### Dependence of the lattice parameter c of AgInTe2 (I-42d) on the pressure

At what pressure does the lattice parameter c of AgInTe2 (I-42d) come to 12.56 Å, within 0.01 Å? To find out, calculations were run with PET-MAD-S 1.6 in UPET 0.3.1. Calculations are available only at the settings 0, 0.5, 1, 1.5 and 2 GPa.

A first calculation at 0 GPa gives a value of 12.77 Å.

It is established that pressure usually shortens the lattice parameters. Since the value so far is too high, the search moved to 1 GPa, where the calculation gave 12.66 Å.

A straight line through the last two runs reaches the target at about 1.91 GPa. The nearest available setting is 2 GPa, which gives 12.56 Å.

The result falls within the tolerance, which ends the search after three runs.